The task is to determine the pressure at which the volume per atom of Sc2AlP3 (P-6m2) reaches 17.35 Å³, within 0.07 Å³. This is addressed by calculations with PBEsol in GPAW. Only the following settings can be evaluated: 0, 2.5, 5, 7.5 and 10 GPa.

A first calculation at 0 GPa yields 17.81 Å³.
At this stage the result is too high. It is known that pressure lowers the volume per atom. The search therefore moves to 5 GPa, where the value is 17.02 Å³.
From a straight line through the previous two points, the target should be reached at roughly 2.9 GPa. The next run, at 2.5 GPa, gives 17.39 Å³.
The result agrees with the target of 17.35 Å³ within the tolerance, so no further runs are needed.